# Finding a crystal with a given band gap among crystals that contain lithium

The aim was to find, among 10 crystals that contain lithium, one whose band gap is 1.6 eV to within 0.2 eV, calculating candidates one after another with WC in Elk. The crystal structures had been relaxed beforehand with PBE.

The candidates and their known mean atomic mass are as follows.

\begin{tabular}{lrr}
\hline
candidate & structure & mean atomic mass (u) \\
\hline
LiCl & CsCl type & 21 \\
NaLiS & half-Heusler & 21 \\
Li2AuGe & F-43m & 71 \\
NaLiTa2O4 & P-3m1 & 57 \\
Li2ZnSnS4 & I-42m & 41 \\
CaLiAlP2 & Pmmm & 27 \\
LiInTe2 & P-4m2 & 94 \\
LiCl & zinc blende & 21 \\
LiAuSn & P6\_3/mmc & 108 \\
LiHgSn & P6\_3/mmc & 109 \\
\hline
\end{tabular}

Among crystals that contain lithium, a higher mean atomic mass has mostly gone with a smaller band gap in earlier results, and this guides which candidate to try. The search began with LiAuSn, with a result of 0.0 eV. This is too low, so we turned to a crystal with a lower mean atomic mass: Li2AuGe, whose mean atomic mass is 71 u, gives 0.0 eV. Too low, so a lower mean atomic mass was needed next. Li2ZnSnS4, with a mean atomic mass of 41 u, yields 1.6 eV. The target, 1.6 eV, is thus matched within the tolerance, and the search ends with this crystal after three runs.